Using rev-vdW-DF2 in VASP 6.6.1, we calculate the lattice parameter a of SnPbTeSe (Pmn2_1) at several settings of the pressure, looking for the one that gives 4.3716 Å within 0.0060 Å. Runs are available at 0, 1.5, 3 and 6 GPa and at no other settings.

The first run, at 0 GPa, gives 4.4350 Å. Our current value is too high. Because pressure usually shortens the lattice parameters, the next run uses 3 GPa, and the result is 4.3692 Å. This is within the tolerance of the target, so the search ends here after two runs.